**A search for a given band gap among crystals that contain lead**

The goal is a band gap of 1.423 eV, within 0.200 eV. There are 9 crystals that contain lead to choose from, and each is calculated with r2SCAN+rVV10 in the unnamed code only when needed.

Earlier calculations give the mean nearest-neighbour distance of each candidate, listed in the table below.

| candidate | structure | mean nearest-neighbour distance (Å) |
|---|---|---|
| PbGeO3 | R32 | 2.02 |
| Ba4Zr5PbO15 | Cmmm | 2.26 |
| GePb3Se4 | Pm | 2.70 |
| HgPbS2 | I4/mcm | 2.74 |
| SrZr2PbO6 | Pmm2 | 2.15 |
| KPb2BiO6 | I-42m | 2.24 |
| PbO2 | rutile | 2.15 |
| SiPbSb2 | R3m | 2.66 |
| Pb4Bi2O | I4/mmm | 2.76 |

Among crystals that contain lead, earlier results show that a larger mean nearest-neighbour distance mostly goes with a smaller band gap. We use this to choose the next candidate. We start with PbO2. Its band gap comes out as 0.000 eV. Too low. A smaller mean nearest-neighbour distance is needed, so PbGeO3 (2.02 Å) is next, giving 1.432 eV. That is within the tolerance, so this crystal is the answer, found after two runs.